Selecting crystals of space group Imm2 by transverse speed of sound

Which of 13 crystals of space group Imm2 has a transverse speed of sound of 2.38 km/s, within 0.06 km/s? Candidates are calculated one after another with PET-OMat-S in UPET.

Known values of mean atomic mass for all candidates are listed below.

```json
[
  {"candidate": "AlGa2In2P5", "mean atomic mass (u)": 55.1},
  {"candidate": "AlGa2Sb2P", "mean atomic mass (u)": 73.5},
  {"candidate": "Si3Ge7", "mean atomic mass (u)": 59.3},
  {"candidate": "AlGaInAs3", "mean atomic mass (u)": 72.7},
  {"candidate": "NiCuRh", "mean atomic mass (u)": 75.0},
  {"candidate": "MnZn2Te3", "mean atomic mass (u)": 94.7},
  {"candidate": "Al4InSb5", "mean atomic mass (u)": 83.2},
  {"candidate": "Zn3Te2Se", "mean atomic mass (u)": 88.4},
  {"candidate": "AlCo2Cu2", "mean atomic mass (u)": 54.4},
  {"candidate": "Al2In3Sb3As2", "mean atomic mass (u)": 91.4},
  {"candidate": "TiSnP2N6", "mean atomic mass (u)": 31.3},
  {"candidate": "GaInBP3", "mean atomic mass (u)": 48.0},
  {"candidate": "Al5Ga2InAs2N6", "mean atomic mass (u)": 38.9}
]
```

In earlier results for crystals of space group Imm2, crystals whose mean atomic mass is higher mostly had a lower transverse speed of sound. The search follows this rule within the family. The first candidate is Al5Ga2InAs2N6, with a transverse speed of sound of 3.61 km/s. Since the result exceeds the target, NiCuRh follows, its mean atomic mass being higher at 75.0 u. The result is 2.62 km/s. Joining the two latest results by a straight line points to a mean atomic mass of roughly 83.8 u. Al4InSb5, with 83.2 u, is nearest among those left and yields 2.39 km/s. This is the crystal the search was looking for, found after three runs.